Finding the share of O replaced by S that gives Mg2ZnCdO4 (Pm) the wanted lattice parameter a

The task here is to find the share of O replaced by S at which Mg2ZnCdO4 (Pm) has a lattice parameter a of 5.479 Å, allowing 0.060 Å either way. The calculations use PBEsol in GPAW 26.7.0. The settings at which I am able to carry out runs are 0, 25, 50, 75 and 100 %.

The first run, at 50 %, gives 5.912 Å. Since the result lies above the target and one run says nothing about the direction, I add a run at 0 %, which gives 5.314 Å. If I draw a straight line through the last two results, it meets the target near 14 %. I run the closest available setting, 25 %, and obtain 5.637 Å. I have to stop here without a setting that works. The target, 5.479 Å, falls between the results for 0 % and 25 %, and these are adjacent settings. The nearer result belongs to 25 % (5.637 Å). Linear interpolation gives about 13 % for the target.